Picking one of the crystals of space group R3m that contain germanium by its effective hole mass

The task is to find, among 13 crystals of space group R3m that contain germanium, a crystal with an effective hole mass of 0.705 mₑ give or take 0.080 mₑ. We work through the candidates one by one, using PBEsol in GPAW 26.7.0. Earlier calculations give us a starting point: the band gap of each candidate, shown in the table below.

```
candidate   band gap (eV)
GeSnCO              0.368
SiGe4SnN8           1.487
ZrTiGe2O6           2.385
Si4Ge3SnC8          1.184
TiGe2SnO6           1.487
ScGe3H3O6           1.756
CsGeCl3             1.000
CsGeI3              0.384
Ti2Pt2SiGe          0.890
ZrHfGe2O6           3.497
CsGeBr3             0.415
Si2GeN4             2.490
Hf2NiPtGe2          0.748
```

When choosing among crystals of space group R3m that contain germanium, it helps that a larger band gap has mostly gone with a larger effective hole mass in earlier results for such crystals. We let this guide the search.

The first candidate is Si2GeN4, and its effective hole mass comes out at 0.837 mₑ. That is too high, so next we take a crystal with a smaller band gap: ZrTiGe2O6, whose band gap is 2.385 eV. It gives 1.394 mₑ. ZrTiGe2O6 did not behave as the rule of thumb suggested: its result moved away from the target. So the band gap is not the whole story, and we keep searching. We are too high, which points to a crystal with a smaller band gap. With 1.487 eV, SiGe4SnN8 fits, and it gives 0.728 mₑ. With that, this crystal meets the target of 0.705 mₑ, and no further candidates need checking.